## Finding the biaxial strain in the (001) plane that brings CdSnSeS (Pm) to a chosen density

At which biaxial strain in the (001) plane does the density of CdSnSeS (Pm) reach 5.75 g/cm³, within 0.03 g/cm³? Calculations with rev-vdW-DF2 in VASP answer this. We can compute the crystal only at -3, -1.5, 0, +1.5 and +3 %.

At 0 %, the calculation returns 5.87 g/cm³. The value so far is too high. Since stretching a crystal usually lowers its density, the next run moves to +3 %, which gives 5.62 g/cm³.

Drawing a straight line through the two latest points puts the target near +1.4 %. At +1.5 %, the nearest setting we can use, the value is 5.74 g/cm³. The value falls inside the tolerance around the target, which ends the search after three runs.